## Selection from crystals of space group Amm2 that contain oxygen for a given shear modulus

Goal: among 12 crystals of space group Amm2 that contain oxygen, one with a shear modulus of 66 GPa, within 3 GPa. Candidates run one by one with PBEsol in VASP.

From earlier calculations, the candidates have the following volumes per atom.

```
candidate     volume per atom (Å³)
RbKCu2O4                    18.399
ZnSiO3                      13.057
NbInPb2O6                   14.336
NaTa2AgO6                   12.335
ScTaPb2O6                   13.632
Ba2TiSnO6                   13.570
Sr2ScTaO6                   13.217
HfGeO4                      23.505
Ba2BiSbCl2O4                20.815
Ba2TiPbO6                   14.522
Sr2HfTiO6                   12.941
Mg2ZnCdO4                   13.480
```

Earlier results for crystals of space group Amm2 that contain oxygen show that those with a larger volume per atom mostly have a lower shear modulus. This guides the choice.

Run 1 is Sr2HfTiO6, with shear modulus at 85 GPa.

The result is too high, so Ba2TiPbO6 follows, its volume per atom larger at 14.522 Å³. Result 66 GPa.

This crystal meets the target of 66 GPa within tolerance. Search ends.